For Sc3InN4 (Cmmm), we search for the strain along [001] under uniaxial stress that brings the volume per atom to 12.001 Å³, within 0.010 Å³. Each run uses PBE in Quantum ESPRESSO 7.5. The available runs use -2, -1, 0, +1 and +2 %, and nothing lies in between.

We start at -2 % and obtain 11.726 Å³. The current result is too low. Since stretching a crystal usually gives it more volume, the next run moves to -1 %, which gives 11.794 Å³. A linear estimate from the last two runs puts the target near +2.0 %. We run the nearest available setting, +2 %, and obtain 12.002 Å³. This meets the target of 12.001 Å³ within the tolerance, after three runs in total.

The next table sums up the runs in the order in which the text describes them.

```
strain (%)  volume per atom (Å³)
-2                        11.726
-1                        11.794
2                         12.002
```